Screening crystals of space group Cm by density

Which of these 14 crystals of space group Cm reaches a density of 4.2 g/cm³? A miss of up to 0.1 g/cm³ is allowed. We compute the density of one candidate after another, using PBE in VASP.

The table below gives the known mean atomic mass of each candidate.

```json
[
  {"candidate": "Al6Ga2SbP7", "mean atomic mass (u)": 39.99},
  {"candidate": "Cu3I2Br", "mean atomic mass (u)": 87.39},
  {"candidate": "AlIn4SbAs5P", "mean atomic mass (u)": 84.47},
  {"candidate": "YSc2In2N5", "mean atomic mass (u)": 47.85},
  {"candidate": "SnPbTeSe", "mean atomic mass (u)": 133.12},
  {"candidate": "Nb3W4", "mean atomic mass (u)": 144.87},
  {"candidate": "Al5Ga3As8", "mean atomic mass (u)": 58.97},
  {"candidate": "GaIn2BiSb2", "mean atomic mass (u)": 125.31},
  {"candidate": "Al3GaInAs3P2", "mean atomic mass (u)": 55.22},
  {"candidate": "Rb6AlGaO6", "mean atomic mass (u)": 50.39},
  {"candidate": "Ga2SiGeO7", "mean atomic mass (u)": 32.01},
  {"candidate": "ZnCdSn2PbSe5", "mean atomic mass (u)": 101.73},
  {"candidate": "Si2Ge2PbC", "mean atomic mass (u)": 70.11},
  {"candidate": "Sc3Zn2InO8", "mean atomic mass (u)": 36.32}
]
```

Among crystals of space group Cm, a higher mean atomic mass mostly goes with a higher density. We use this to choose the next candidate.

Start with Al6Ga2SbP7. The calculated density is 3.0 g/cm³.

This is below the target. Next comes Al5Ga3As8, whose mean atomic mass is higher: 58.97 u. It gives 4.1 g/cm³.

The search ends here. This crystal is the one.